The biaxial strain in the (0001) plane is sought at which the density of AlGaIn2O6 (P-6m2) comes to 6.013 g/cm³ (tolerance 0.010 g/cm³). Method: PBEsol in VASP. Only the settings 0, +1.2, +2.4 and +3.6 % are available for runs.

First, at 0 %, the result is 6.230 g/cm³. Because stretching a crystal usually lowers its density, a value that is too high calls for +2.4 %. Result: 6.077 g/cm³. The last two runs, joined by a straight line, point to about +3.4 %. At +3.6 %, the closest available, the result is 6.008 g/cm³. This matches 6.013 g/cm³ within the tolerance. The search ends after three runs.